A density of 6.39 g/cm³, to within 0.10 g/cm³, is wanted from among 12 crystals that contain yttrium. The density is worked out in VASP with PBEsol, one crystal at a time. Below are the candidates and their already known mean atomic mass.

| candidate | mean atomic mass (u) |
|---|---|
| YSc2In2N5 (Cm) | 47.8 |
| YSc4AlIn2N8 (Pm) | 39.8 |
| YAlGa2N4 (I-4m2) | 38.9 |
| YAlIn2N4 (Cmmm) | 50.2 |
| Y2ScAlN4 (R3m) | 38.2 |
| Y3InN4 (P4/mmm) | 54.7 |
| YScO3 (Pnma) | 36.4 |
| LaYBr6 (P-6) | 88.4 |
| LaYTa2O8 (Cm) | 59.8 |
| Y2O3 (P-42_1c) | 45.2 |
| LuYMgO4 (I4mm) | 50.3 |
| YSc2Al2N5 (I4mm) | 30.3 |

Earlier results suggest a rule for crystals that contain yttrium. Those with a higher mean atomic mass mostly show a higher density, and the next candidate is picked accordingly.

1. YSc2Al2N5 is calculated first and gives 4.55 g/cm³.
2. Too low. The next candidate should have a higher mean atomic mass, so LaYTa2O8 (59.8 u) is tried. It gives 6.31 g/cm³.

That result meets the target of 6.39 g/cm³, and the search stops after two runs.